## The mean nearest-neighbour distance of YBi (rock salt) as a function of thickness of a film with (110) faces

We searched for the thickness of a film with (110) faces that brought the mean nearest-neighbour distance of YBi (rock salt) to 3.1240 Å, to within 0.0005 Å, using PET-OMat-S calculations in UPET. Only a fixed set of settings was available for the simulations: 6.6, 8.8, 11 and 13.2 Å.

At 8.8 Å, the starting point, the result was 3.1168 Å.
That was too low, and a single run could not show which way to go, so a second run followed at 13.2 Å. It gave 3.1242 Å.
That was close enough to 3.1240 Å, and the search ended after two runs.